**The pressure at which GeSnTeS (P4/mmm) reaches the wanted lattice parameter a**

The lattice parameter a of GeSnTeS (P4/mmm) should come to 4.0695 Å, within 0.0030 Å. I searched for the pressure that does this, using r2SCAN in GPAW. The calculations can only be done at 0, 1, 2 and 3 GPa, so those are the values to pick from.

I began with a run at 2 GPa. It came out at 4.0914 Å. The value is too high. From physics, pressure usually shortens the lattice parameters. So the next run uses 3 GPa. The result is 4.0709 Å. This lies within the tolerance of the target. The search took two runs.